Using LAMMPS with EAM, we locate the strain along [010] under uniaxial stress at which Ti2W5 (C2/m) reaches a density of 14.82 g/cm³ to within 0.01 g/cm³. The available settings are limited to -1.6, -0.8, 0, +0.8 and +1.6 %.

The search begins at 0 %, which gives 14.77 g/cm³. The current value is too low. Since stretching a crystal usually lowers its density, the next run uses -1.6 % and gives 14.86 g/cm³. A straight line through the last two runs reaches the target at about -0.89 %. The nearest available setting is -0.8 %, which gives 14.82 g/cm³. This value is within the tolerance, which ends the search.